## Search for the strain along [001] under uniaxial stress that yields a specified mean nearest-neighbour distance in Al2In3AsP2N2 (Pm)

Runs at different values of the strain along [001] under uniaxial stress were performed with PET-OMat-S in UPET in order to bring the mean nearest-neighbour distance of Al2In3AsP2N2 (Pm) to 2.2161 Å, within 0.0006 Å. Runs are possible at 0, +1, +2 and +3 % only, and no other settings were considered.

The search is started at 0 %, which yields 2.2116 Å. The last value was found to be too low. This points to the side of +1 %, because stretching a crystal usually moves its atoms apart, and a value of 2.2157 Å was obtained with that setting. This result meets the target within the tolerance. The search was accordingly concluded, two runs having been made in all.